### TiVSi4 (F222): search over biaxial strain in the (100) plane for a target volume per atom

I want to find the biaxial strain in the (100) plane at which the volume per atom of TiVSi4 (F222) reaches 12.653 Å³, within 0.040 Å³, using PBE calculations in VASP 6.6.1. My runs have to be done at one of -3.6, -2.4, -1.2 and 0 %.

The first run, at 0 %, gives 13.442 Å³. Result is too high. From physics, stretching a crystal usually gives it more volume. Next I ran -2.4 %, and it gave 12.916 Å³. Drawing a straight line through the last two points puts the target near -3.6 %. At -3.6 %, the nearest available, the result is 12.662 Å³. This is within tolerance, so the search ends after three runs.